A target surface energy among films that contain vanadium

Using PBE in Quantum ESPRESSO, the surface energy is calculated candidate by candidate until one of the 8 films that contain vanadium comes within 0.08 J/m² of 0.49 J/m².

Each candidate's mean nearest-neighbour distance comes from earlier calculations and is shown in the following table.

| candidate | crystal structure | film | mean nearest-neighbour distance (Å) |
|---|---|---|---|
| VCoNiSi6(100) | I4mm | 3.6 Å | 2.349 |
| LaVO4(100) | I4_1/amd | 7.5 Å | 1.836 |
| CaV2O6(110) | C2/m | 3.5 Å | 1.762 |
| ScVC2(11-20) | R-3m | 6.1 Å | 1.985 |
| TaVO5(010) | P2_1/m | 3.7 Å | 1.765 |
| HfTa2V2C5(010) | Imm2 | 8.8 Å | 2.107 |
| HfVSi4(010) | Amm2 | 3.6 Å | 2.455 |
| ZrVSi(100) | P4/nmm | 9.2 Å | 2.580 |

Guided by earlier results for films that contain vanadium, the search assumes that a larger mean nearest-neighbour distance mostly means a higher surface energy. The first candidate is HfTa2V2C5(010), and its surface energy comes out as 1.34 J/m². That is too high, so a crystal with a smaller mean nearest-neighbour distance comes next: TaVO5(010), with 1.765 Å. It gives 0.44 J/m². Here the search is complete. This is the crystal that matches 0.49 J/m².